Using UPET 0.3.1 with PET-OMat-S, candidates among 14 crystals that contain copper are calculated one by one until one has a mean nearest-neighbour distance of 1.887 Å, within 0.030 Å.

Known mean atomic masses of the candidates:

| candidate | mean atomic mass (u) |
|---|---|
| CuSnP2 (I-42d) | 61 |
| Al6Co2CuPt3 (Pmm2) | 77 |
| TiNbCu2 (Pmmm) | 67 |
| CoNi4Cu2Pt (P3m1) | 77 |
| Cu5Au2 (C2/m) | 102 |
| MnCuO2 (P-1) | 38 |
| ZrCu4Pd3 (Im-3m) | 83 |
| CaCu2SnSe3S (Cm) | 69 |
| Cu2WSnO6 (R-3) | 53 |
| Cu2NF (P-4m2) | 40 |
| CuPt7 (Fm-3m) | 179 |
| Ni6Cu2C (Fm-3m) | 55 |
| CuW3 (Cu3Au type) | 154 |
| Cu7Ag2Pt3 (P-4m2) | 104 |

Among crystals that contain copper, a higher mean atomic mass mostly goes with a larger mean nearest-neighbour distance, according to earlier results. The choice follows this.

1. For Cu2NF, taken first, the mean nearest-neighbour distance is 1.956 Å.
2. To bring the value down, MnCuO2 is chosen (mean atomic mass 38 u, lower). Result: 1.872 Å.

Close enough to 1.887 Å, so this crystal is the answer. Stopped after two runs.